Search over biaxial strain in the (0001) plane for a given mean nearest-neighbour distance of Hf2Mo3C5 (R-3m)

For Hf2Mo3C5 (R-3m), we look for the biaxial strain in the (0001) plane at which the mean nearest-neighbour distance equals 2.2074 Å within a tolerance of 0.0002 Å. The answer is found by running PBEsol calculations in VASP at several settings. Because runs are possible only at 0, +1, +2 and +3 %, any setting outside this list lies beyond what the data set can address.

At 0 %, the starting point, the calculation yields 2.1968 Å.

The result up to here was too low. Given that stretching a crystal usually moves its atoms apart, the appropriate next setting was +1 %, and it gave 2.2069 Å.

The last step went in the right direction but not far enough, so the next run is made further on, at +3 %, and gives 2.2149 Å.

With the target enclosed by the runs at +1 % and +3 %, the search continues at +2 %, a setting between them, where the result is 2.2074 Å.

This is within the tolerance of the target, so the search ended here after four runs.